This section shows how the biaxial strain in the (0001) plane needed for a minimum direct gap of 3.879 eV in Si3Ge3N8 (R3) can be found by calculation. We accept a deviation of 0.009 eV and use r2SCAN in VASP. It should be mentioned that the crystal structures were taken from an earlier relaxation with PBEsol. In the present case, a calculation can be run at -3.6, -2.4, -1.2 and 0 % only.

Our starting point is 0 %, which gives 3.592 eV. With the first run at an end of the range and its result too low, the remaining candidates lie on one side. -1.2 % is run next and gives 3.762 eV. If we draw a straight line through the last two runs, it meets the target at roughly -2.0 %. We therefore take the nearest available setting, -2.4 %, and obtain 3.852 eV. We are still short of the target, although the direction is right. We therefore proceed to -3.6 % and find 3.875 eV. This is within the tolerance of the target, so the search ends here after four runs.

For reference, every run from the preceding steps is collected in the following table, in the order of execution.

```
strain (%)  minimum direct gap (eV)
0                             3.592
-1.2                          3.762
-2.4                          3.852
-3.6                          3.875
```